A target refractive index sought within crystals that contain magnesium

This entry records the search for a crystal, among 11 crystals that contain magnesium, with a refractive index of 1.63, within 0.03. The refractive index is calculated with r2SCAN+D3(BJ)-ATM in the unnamed plane-wave code, one candidate at a time. The band gap of each candidate is known from earlier calculations and is listed below.

\begin{tabular}{lrr}
\hline
candidate & structure & band gap (eV) \\
\hline
MgZn3O4 & P3m1 & 1.694 \\
MgGeO3 & Cmcm & 3.747 \\
MgGeO3 & R-3 & 4.925 \\
KMgF3 & cubic perovskite & 8.376 \\
Mg4SiSnO8 & F-43m & 4.014 \\
Mg3ZnTe4 & P-43m & 2.444 \\
MgZn3SiSnO8 & R3m & 2.332 \\
MgCdSi2P4 & I-4 & 1.701 \\
MgZnO2 & R3m & 2.236 \\
MgS & P6\_3mc & 4.210 \\
MgGeN2 & I-42d & 3.240 \\
\hline
\end{tabular}

Previous results for crystals that contain magnesium suggest that the refractive index is mostly lower when the band gap is larger, and the candidates are chosen accordingly.

The search begins with MgS, for which the calculated refractive index is 1.94. With the value too high, MgGeO3 (R-3) is chosen next for its larger band gap of 4.925 eV. The calculation returns 1.84. Too high, so KMgF3 is tried next, with a larger band gap of 8.376 eV. Its result is 1.42. The search ends here without a match. Judging by the results obtained so far and by the rule that guided the search, the crystal sought should have a band gap between 4.925 eV and 8.376 eV, yet none of the candidates not yet computed falls within that interval. The closest value found was that of KMgF3, at 1.42.